This experiment searches 9 crystals that contain zinc for a mean nearest-neighbour distance of 2.04 Å, allowing 0.02 Å either way. Each candidate is calculated separately with PBEsol, using VASP 6.6.1. The following table lists the candidates with their mean atomic mass, which is known beforehand.

| candidate | structure | mean atomic mass (u) |
|---|---|---|
| ZnCuO2 | I-42d | 40.2 |
| Zn3Be2Se4S | I-4m2 | 56.2 |
| CaZn2SbAs | P3m1 | 73.5 |
| ZnSiSbAs | I2_12_12_1 | 72.5 |
| ZnCd5As2P2 | Cmmm | 83.9 |
| MgZn4O5 | P3m1 | 36.6 |
| ZnCd2WN4 | Pc | 66.3 |
| Zn2SeS | P4/mmm | 60.4 |
| LaZn2SbO6 | R-3 | 48.7 |

Among crystals that contain zinc, a higher mean atomic mass has mostly gone together with a larger mean nearest-neighbour distance in earlier results. The search uses this as a guide. We start with Zn2SeS. Its mean nearest-neighbour distance comes out as 2.57 Å. The result lies above the target, which points to a lower mean atomic mass. The next candidate is MgZn4O5, with 36.6 u, and it gives 1.97 Å. Assuming a linear relation through the last two results, the target corresponds to a mean atomic mass of about 39.4 u. The remaining candidate closest to this is ZnCuO2, with a mean atomic mass of 40.2 u, and it yields 1.95 Å. The rule of thumb fails for ZnCuO2, whose result moved away from the target. The mean atomic mass is not all that counts, and further candidates are tried. Because the last result falls short of the target, LaZn2SbO6 is taken next for its higher mean atomic mass of 48.7 u. Its result is 2.04 Å. This crystal is the one that was looked for, so the search ends here.